Which of 12 crystals that contain hafnium has a mean nearest-neighbour distance of 2.79 Å, within 0.03 Å? We calculate the mean nearest-neighbour distance one candidate at a time with PBEsol in VASP. The known mean atomic mass of every candidate appears in the following table.

| candidate | mean atomic mass (u) |
|---|---|
| HfWSi (Ima2) | 130.14 |
| Hf2CoPd (Heusler) | 130.58 |
| HfVSiN (R3m) | 67.88 |
| HfTi5N6 (C2/m) | 41.82 |
| LaYHf2O7 (Imma) | 63.34 |
| ZrHf2TiSe8 (I-4) | 93.99 |
| HfTaRe (Imma) | 181.88 |
| Ba3Zr2HfO9 (Cmmm) | 61.13 |
| Sr2HfFeO6 (Fm-3m) | 50.56 |
| HfTi2O6 (C2) | 41.14 |
| HfSiGeC (P3m1) | 72.80 |
| ZrHf2CN2 (C2/m) | 81.37 |

Earlier results for crystals that contain hafnium suggest a rule of thumb. If the mean atomic mass is higher, the mean nearest-neighbour distance is mostly larger as well, and this steers the search.

1. We begin with LaYHf2O7 and obtain a mean nearest-neighbour distance of 2.12 Å.
2. The value falls short, and HfTaRe (mean atomic mass 181.88 u, which is higher) comes next, giving 2.80 Å.

We reach the target with HfTaRe at 2.80 Å, after two runs in all.